# Which of the films that contain lithium has the wanted surface energy?

The aim is to find, among 9 films that contain lithium, a crystal whose surface energy is 0.57 J/m² within 0.04 J/m². We calculate one candidate after another, using SevenNet-0+D3(BJ) in SevenNet. The following table summarises what earlier calculations tell us about the mean nearest-neighbour distance of each candidate.

| candidate | crystal structure | film | mean nearest-neighbour distance (Å) |
|---|---|---|---|
| LiInF4(010) | Pbcn | 11.7 Å | 1.974 |
| Li4WO4(101) | I4/m | 5.8 Å | 1.895 |
| LiGeBO4(100) | I-4 | 4.5 Å | 1.577 |
| LiAlO2(11-20) | R-3m | 8.4 Å | 1.885 |
| CsLiTeO4(100) | I-4 | 9.1 Å | 2.016 |
| LiCl(110) | rock salt | 9.1 Å | 2.437 |
| LiTaO3(11-20) | R3c | 7.7 Å | 1.907 |
| LiNbO3(11-20) | R3c | 5.2 Å | 1.878 |
| LiBiO3(11-20) | R-3c | 10.9 Å | 1.959 |

To choose the next candidate, we rely on a trend seen in earlier results for films that contain lithium: a larger mean nearest-neighbour distance mostly comes with a lower surface energy.

Our first choice is LiTaO3(11-20). Its surface energy is 1.56 J/m².

To bring the result down, we choose LiCl(110), whose mean nearest-neighbour distance is larger at 2.437 Å. The calculation gives 0.56 J/m².

With this result inside the tolerance, the search has found its crystal after two runs.